# Mean nearest-neighbour distance of TaNbP2 (Imm2) as a function of strain along [010] under uniaxial stress

The target is a mean nearest-neighbour distance of 2.5067 Å ± 0.0005 Å for TaNbP2 (Imm2). The required strain along [010] under uniaxial stress is found from LDA runs in VASP 6.6.1. Calculations are available only at 0, +1.5, +3 and +4.5 %.

The run at 0 % returns 2.5039 Å.

Because stretching a crystal usually moves its atoms apart, a value that is too low points to +1.5 %. It gives 2.5068 Å. This is within tolerance of the target, and no further runs are needed.